This search seeks the pressure for which the density of Mn3RhN (Pm-3m) equals 9.440 g/cm³ within 0.020 g/cm³. All runs are LDA calculations in Quantum ESPRESSO 7.5. Only the settings 0, 3, 6 and 12 GPa are available for calculation.

A first calculation at 0 GPa gives 9.402 g/cm³. The last result was too low. The relevant physical fact is that pressure raises the density. Accordingly, 3 GPa was chosen next. This run gave 9.483 g/cm³. The results for 0 GPa and 3 GPa lie on either side of the target of 9.440 g/cm³. These two settings are neighbours in the available set. Both results miss the tolerance. The nearer one belongs to 0 GPa and equals 9.402 g/cm³. The target would be reached at about 1.4 GPa on a straight line between them.